## Reaching a wanted formation energy in La4N3F3 (P2/m): a scan of the share of F replaced by H

The question here is which share of F replaced by H brings the formation energy of La4N3F3 (P2/m) to -2.29 eV/atom within 0.08 eV/atom. It is answered with PET-MAD-S 1.6 calculations in UPET 0.3.1. The choice is limited to 0, 33.3, 66.7 and 100 %, because runs were possible only at these settings.

The search begins at 66.7 %, and the result there is -1.73 eV/atom. Because the value is too high and one run gives no direction, a second calculation is done at 100 %. The result is -1.22 eV/atom.

A linear estimate from the last two runs puts the target at about 30 %, so the next run is at 33.3 %, the nearest setting available. It gives -2.25 eV/atom. The difference from the target is within the tolerance, and the search was complete after three runs.